Finding the biaxial strain in the (001) plane that gives TaSF2 (P4/mmm) the wanted Fermi velocity

The question addressed here is at which biaxial strain in the (001) plane the Fermi velocity of TaSF2 (P4/mmm) reaches 4.7 ×10⁵ m/s, within 0.1 ×10⁵ m/s, and calculations with GPAW at the r2SCAN level are used to answer it. All crystals were first relaxed at the PBEsol level, and these structures were then used throughout. Because runs can be performed only at -1, 0, +1 and +2 %, the discussion that follows is confined to these settings.

Starting at 0 %, one obtains 5.1 ×10⁵ m/s. This value is too high, and since a single run cannot show which direction to take, a second run is made at +1 %, giving 4.9 ×10⁵ m/s. The last two results, joined by a straight line, point to a setting of about +2.0 %. The nearest one, +2 %, gives 4.7 ×10⁵ m/s. The search is complete after three runs: +2 % gives 4.7 ×10⁵ m/s, which meets the target.

The runs described above are collected in the following table in the order in which they were carried out.

\begin{tabular}{lr}
\hline
strain (\%) & mean Fermi velocity (×10⁵ m/s) \\
\hline
0 & 5.1 \\
1 & 4.9 \\
2 & 4.7 \\
\hline
\end{tabular}